The aim is to identify, from 8 crystals with the rock-salt structure, a crystal whose lattice parameter a equals 5.57 Å with a tolerance of 0.04 Å. Candidates are calculated one after another with PBEsol in VASP.

Known values of the mean atomic mass for all candidates are summarised as follows.

| candidate | mean atomic mass (u) |
|---|---|
| BeS | 21 |
| LuN | 94 |
| AgCl | 72 |
| ZrN | 53 |
| CoH | 30 |
| MoBi | 152 |
| WGe | 128 |
| TaSn | 150 |

For crystals with the rock-salt structure, earlier data suggest that the lattice parameter a is mostly larger where the mean atomic mass is higher, which is used to direct the search.

The initial calculation, for BeS, returns a lattice parameter a of 4.59 Å.

With the value too low, a higher mean atomic mass is sought, and LuN (94 u) is selected. It returns 4.71 Å.

As this falls short of the target, a crystal with a higher mean atomic mass is chosen next: MoBi, with 152 u, which gives 5.61 Å.

This crystal therefore meets the criterion of 5.57 Å, and the search concludes after three runs.